Volume per atom of NbMoC2 (Pmm2) as a function of biaxial strain in the (001) plane

Calculations with r2SCAN in GPAW 26.7.0 were used to determine the biaxial strain in the (001) plane at which the volume per atom of NbMoC2 (Pmm2) reaches 10.997 Å³, within 0.010 Å³. No settings other than -0.5, 0, +0.5 and +1 % were considered in the calculations.

The search is started at 0 %, where 10.919 Å³ is obtained. The next run used +0.5 %, which gave 10.992 Å³. This setting was chosen on the side indicated by physics, since stretching a crystal usually gives it more volume and the preceding value was too low. The target 10.997 Å³ is thereby reached within the tolerance, and no further runs were made.